## Effective hole mass of crystals that contain indium: screening for a target value

A crystal with an effective hole mass of 1.5 mₑ (tolerance 0.1 mₑ) is sought among 13 crystals that contain indium. Each candidate is calculated in turn, using HSE06 in VASP 6.6.1.

The minimum direct gap of each candidate, taken from earlier calculations, is listed below.

```
candidate             minimum direct gap (eV)
GaInCu2S4 (I-42m)                        1.47
In3As2P (I-4m2)                          0.70
Na2InH4O4F (P4/nmm)                      5.13
Na2InH4BrO4 (P4/nmm)                     4.78
InBN2 (R3m)                              2.05
Al3Ga2InSb6 (P3m1)                       0.62
InCdAsTe (R3m)                           0.38
In4SeC2S (I-4)                           1.31
InCdAgSiSe4 (I-4)                        1.72
Al5InP6 (P3m1)                           2.49
In2Ge2O7 (C2/m)                          3.90
In2TeSe (Fmmm)                           0.37
GaIn6As7 (R3)                            0.50
```

In earlier results for crystals that contain indium, the effective hole mass is mostly larger where the minimum direct gap is larger. This was taken as a guide for the search among crystals that contain indium.

For GaInCu2S4, taken first, the effective hole mass is found to be 0.4 mₑ.

To raise the value, Al5InP6 is calculated (minimum direct gap 2.49 eV, larger): 0.4 mₑ.

Below target, hence a candidate with a larger minimum direct gap: In2Ge2O7 (minimum direct gap 3.90 eV) gives 1.4 mₑ.

The crystal sought is therefore this one. No further candidates were examined.